The task is to identify which of 16 crystals that contain platinum has a maximum atomic spin moment of 2.56 μB, within 0.20 μB. The maximum atomic spin moment is calculated with PBE+U in VASP, one candidate at a time. For each candidate, the volume per atom is available from earlier calculations. The values are as follows.

```
candidate	structure	volume per atom (Å³)
NaFePtO3	Fddd	11.8
GdPtSi2	Immm	18.4
Cr7PtO12	R-3	10.1
Gd2In16Pd4Pt3	Cmmm	22.6
Rb3VPtO4	Cmcm	20.3
GdGa2Pt2	P4/nmm	18.9
LiCoPtF6	Cc	11.9
Gd3Al2Pt2	Pbcm	22.7
Cr2NiPtO6	Cmmm	11.1
GdMg2Cd2Pt	P-62m	22.0
Co6PtGe2O9	R-3m	13.2
Gd2Hg2Pt4As3	I4_1/amd	21.1
Ba3MnPtO6	R-3c	16.0
CaNi3Pt4O12	Im-3	11.0
Gd4Ga12Pt	Im-3m	19.3
CoPt3O4	Cc	12.2
```

In earlier results for crystals that contain platinum, the crystals with a larger volume per atom mostly also have a larger maximum atomic spin moment. The search makes use of this. The search begins with Gd3Al2Pt2, which gives 7.02 μB. The value is above the target. A smaller volume per atom is therefore sought, and Co6PtGe2O9 (13.2 Å³) is calculated next, giving 2.66 μB. The search among the crystals is therefore complete, with this crystal meeting the target of 2.56 μB.